The question addressed is which share of Ti replaced by Cr brings the volume per atom of Ti8CN3 (C222) to 10.127 Å³, within 0.200 Å³. Answers are obtained from PBEsol calculations carried out in Quantum ESPRESSO 7.5. Within this study, a crystal can be evaluated at 0, 12.5, 75 and 100 % only.

Starting at 100 %, one obtains 9.375 Å³. The initial calculation was made at an extreme setting and produced a value below the target. This leaves only settings on one side, and the search proceeds to 12.5 %, for which the result is 12.135 Å³.

A linear estimate from the two latest runs gives approximately 76 %. The nearest available setting is 75 %, where the result is 10.119 Å³. This is within the tolerance around the target, and no further runs are needed. The search required three runs in total.